### Picking a crystal by its electron affinity from among films with (001) faces that contain oxygen

Which of 12 films with (001) faces that contain oxygen has an electron affinity of 4.22 eV, within 0.10 eV? I calculated the electron affinity with HSE06 in VASP 6.6.1, one candidate at a time. The geometries were relaxed beforehand, using PBEsol.

For each candidate, the band gap is known from earlier calculations. Here are the values.

| candidate | crystal structure | film | band gap (eV) |
|---|---|---|---|
| SiO2(001) | P4_32_12 | 7.0 Å | 5.2 |
| TiGeO4(001) | P2_1/c | 9.8 Å | 3.7 |
| RbTcO4(001) | I4_1/a | 13.1 Å | 4.9 |
| ZrO2(001) | P4_2/mnm | 9.7 Å | 5.4 |
| MgZnO2(001) | – | 11 Å, Zn at the surface | 3.0 |
| HfTiO4(001) | P2/c | 5.0 Å | 4.4 |
| Ge2SnO6(001) | C2/c | 10.6 Å | 2.8 |
| HfTiSeO3(001) | – | 7 Å, Se at the surface | 2.2 |
| Al2Si2O7(001) | – | 9 Å, Al at the surface | 6.5 |
| CaTiO3(001) | Pnma | 5.3 Å | 4.6 |
| AlInSi2O7(001) | – | 9 Å, In at the surface | 3.5 |
| Hf3Se2O4(001) | – | 8 Å, Se at the surface | 1.8 |

In earlier results for films with (001) faces that contain oxygen, a larger band gap is mostly paired with a smaller electron affinity. I used that pattern to decide which candidate to try. I started with Hf3Se2O4(001), which gives 4.53 eV. The result is above the target, so I picked HfTiSeO3(001), whose band gap is larger at 2.2 eV. It gives 4.32 eV. With this, the search is over: this crystal is the one I was after.